## A search for a set density of states near the Fermi level across crystals of the WC type

Goal: pick, from 8 crystals of the WC type, a crystal with a density of states near the Fermi level of 0.689 states/eV per atom within 0.030 states/eV per atom. The density of states near the Fermi level comes from PBEsol runs in VASP 6.6.1, one candidate at a time. Before these runs, PBE relaxes each crystal structure. The table below lists the known mean atomic mass of each candidate.

| candidate | mean atomic mass (u) |
|---|---|
| SiC | 20 |
| MoP | 63 |
| MoN | 55 |
| NbAl | 60 |
| TiIn | 81 |
| NbN | 53 |
| ZrHf | 135 |
| CoRh | 81 |

Earlier results for crystals of the WC type show that a higher mean atomic mass mostly goes with a higher density of states near the Fermi level. This guides the choice of the next candidate.

First, CoRh yields 1.146 states/eV per atom.

That is too high, so the next candidate has a lower mean atomic mass: MoN, at 55 u. It gives 0.553 states/eV per atom.

The straight line through the two latest results hits the target near a mean atomic mass of 61 u. NbAl, at 60 u, is the nearest remaining choice and returns 0.682 states/eV per atom.

This crystal fits the target of 0.689 states/eV per atom, and the search stops here.